We sought to identify which of 11 crystals that contain cadmium has an elastic constant C44 of 18 GPa, to within 1 GPa, by calculating the elastic constant C44 of one candidate at a time with Stillinger-Weber in LAMMPS 22 Jul 2025. The mean nearest-neighbour distance of each candidate, as obtained in earlier calculations, appears in the table below.

| candidate | mean nearest-neighbour distance (Å) |
|---|---|
| Zn3CdTe4 (P3m1) | 2.6556 |
| Zn2CdHg3Te6 (P3m1) | 2.7134 |
| Zn5CdSe6 (P3m1) | 2.4623 |
| ZnCd4Te5 (R3m) | 2.7486 |
| Zn4CdTe2Se3 (R3m) | 2.5192 |
| ZnCd3Se4 (P-43m) | 2.5372 |
| Zn2Cd2TeSe2S (R3m) | 2.5066 |
| Cd2TeS (P3m1) | 2.5992 |
| Cd4Hg2Se3S3 (P3m1) | 2.5559 |
| CdHg5Te6 (P31m) | 2.7978 |
| Zn2CdHgSe4 (R3m) | 2.5045 |

Among crystals that contain cadmium, earlier results show that a larger mean nearest-neighbour distance generally goes with a lower elastic constant C44. This trend guided the choice of candidates. We began with ZnCd3Se4, for which the elastic constant C44 was calculated to be 36 GPa. To lower the value, a candidate with a larger mean nearest-neighbour distance was selected. CdHg5Te6, with 2.7978 Å, gave 14 GPa. Joining the last two results by a straight line gives a mean nearest-neighbour distance of approximately 2.7504 Å for the target. The candidate nearest to this, ZnCd4Te5 (2.7486 Å), returned 17 GPa. As the value lies within the tolerance, this is the crystal sought, found after three runs.